Search among crystals that contain yttrium for a target elastic constant C11

The elastic constant C11 of 11 crystals that contain yttrium is calculated one by one with PET-MAD-S 1.6 in UPET until one comes to 52.11 GPa within 10.00 GPa.

Earlier calculations provide the formation energy for all candidates, as shown here.

| candidate | formation energy (eV/atom) |
|---|---|
| Y3Al2InN6 (P3m1) | −1.259 |
| YInN2 (R-3m) | −1.005 |
| YSc4N5 (R-3m) | −2.146 |
| YB2C2 (P4/mbm) | −0.591 |
| BaYMg4 (P-6m2) | −0.080 |
| LuYMgOs (F-43m) | −0.219 |
| Y2AlAs3 (P-6m2) | −1.081 |
| Y2Sc5N7 (R-3m) | −2.113 |
| Y3CdN (Pm-3m) | −1.026 |
| YGaIn2N4 (P3m1) | −0.576 |
| Y2Sc4InN7 (R3m) | −1.796 |

The candidates are crystals that contain yttrium. Earlier results for crystals that contain yttrium indicate that a higher formation energy mostly comes with a lower elastic constant C11, and this guides which candidate is tried.

1. A first calculation for LuYMgOs yields 129.79 GPa.
2. The next candidate, BaYMg4, has a higher formation energy of −0.080 eV/atom and gives 52.90 GPa.

The search stops here, since this crystal meets the target. Total: two runs.